At which share of Sr replaced by Ag does Sr (fcc) have a density of 6.8 g/cm³, within 0.4 g/cm³? The calculations below, done with PBEsol in VASP, answer this. Settings other than 0, 25, 50, 75 and 100 % cannot be run.

Starting at 25 % gives 4.0 g/cm³. Since the result is too low and a single run shows no direction, I ran 75 % next. It gives 7.7 g/cm³. The results at 25 % and 75 % bracket the target. At 50 %, between them, the value is 5.7 g/cm³. No setting reaches the target of 6.8 g/cm³ within the tolerance. The target lies between the results for 50 % and 75 %, which are neighbouring settings, but neither result is close enough. The closest is 75 %, at 7.7 g/cm³. A straight line between the two results reaches 6.8 g/cm³ at about 64 %.